# Screening crystals that contain lithium for a wanted value of the density

The task is to find, among 14 crystals that contain lithium, one with a density of 2.5 g/cm³ ± 0.2 g/cm³. Candidates are calculated one after another with PBEsol in ABINIT 10.8.3.

Known values of the mean atomic mass for the candidates are as follows.

```json
[
  {"candidate": "Li2GaRhO4", "structure": "P-3m1", "mean atomic mass (u)": 31.3},
  {"candidate": "LiPd", "structure": "CsCl type", "mean atomic mass (u)": 56.7},
  {"candidate": "Li4SnO4", "structure": "Cmcm", "mean atomic mass (u)": 23.4},
  {"candidate": "Li4H8Br3ClO4", "structure": "Pm", "mean atomic mass (u)": 18.7},
  {"candidate": "RbLiBrCl", "structure": "R3m", "mean atomic mass (u)": 51.9},
  {"candidate": "Na2LiScF6", "structure": "Fm-3m", "mean atomic mass (u)": 21.2},
  {"candidate": "NaLiLu2O4", "structure": "I-4m2", "mean atomic mass (u)": 55.5},
  {"candidate": "Li2HClO", "structure": "Pnma", "mean atomic mass (u)": 13.3},
  {"candidate": "Li2Pb", "structure": "antifluorite", "mean atomic mass (u)": 73.7},
  {"candidate": "LiCuBr2", "structure": "Pmn2_1", "mean atomic mass (u)": 57.6},
  {"candidate": "Sr2LiReO6", "structure": "I4/m", "mean atomic mass (u)": 46.4},
  {"candidate": "Li3Al2GaO6", "structure": "Cm", "mean atomic mass (u)": 20.0},
  {"candidate": "Rb2Li2Br2O", "structure": "I4/mmm", "mean atomic mass (u)": 51.5},
  {"candidate": "Li8GeSnO8", "structure": "Amm2", "mean atomic mass (u)": 20.8}
]
```

Earlier results for crystals that contain lithium show that those with a higher mean atomic mass mostly have a higher density. This guides the choice of the next candidate.

Rb2Li2Br2O is calculated first, and its density is 3.6 g/cm³. The result lies above the target, which points to a lower mean atomic mass. The next candidate is Sr2LiReO6, with 46.4 u, and it gives 6.4 g/cm³. The rule of thumb fails for Sr2LiReO6, whose result moved away from the target. The mean atomic mass is not all that counts, and further candidates are tried. Because the last result exceeds the target, Li2HClO is taken next for its lower mean atomic mass of 13.3 u. Its result is 1.5 g/cm³. A straight line through the last two results puts the target at a mean atomic mass of about 20.1 u. Of the remaining candidates, Li3Al2GaO6 comes nearest (20.0 u), and it gives 3.2 g/cm³. Joining the last two results by a straight line gives a mean atomic mass of roughly 17.2 u for the target. The nearest candidate left is Li4H8Br3ClO4 (18.7 u), and it gives 2.6 g/cm³. That is within the tolerance, so this is the crystal the search was meant to find.